This section asks one question. What biaxial strain in the (010) plane gives Sc2AlGaSiO8 (Cm) a minimum direct gap of 3.602 eV, within 0.010 eV? Runs with PBEsol in VASP settle it. The available settings are -1, 0, +1 and +2 %. No others can be used.

At −1 %, the first run yields 3.807 eV. The search started from an extreme setting. That run gave a value that was too high. All remaining settings therefore lie on one side. The next choice was 0 %, which gave 3.745 eV. A straight line through the last two runs reaches the target at about +2.3 %. The nearest available setting is +2 %. It gives 3.607 eV. This is within the tolerance, and the search ends.

The runs are collected below in the order in which they were done.

```
strain (%)  minimum direct gap (eV)
−1                            3.807
0                             3.745
2                             3.607
```